### Tuning the lattice parameter b of Sc2AlGaO6 (Cm) by pressure

The question is which pressure brings the lattice parameter b of Sc2AlGaO6 (Cm) to 3.10 Å, with a tolerance of 0.01 Å. It is answered with MACE-MPA-0 calculations in MACE. Only the following settings can be computed: 0, 4, 8 and 12 GPa.

The search begins at 8 GPa, which gives 3.04 Å.
So far the result is too low. It is known that pressure usually shortens the lattice parameters. This points to 0 GPa as the next setting, and it gives 3.09 Å.
This run is within the tolerance. No further settings are tried.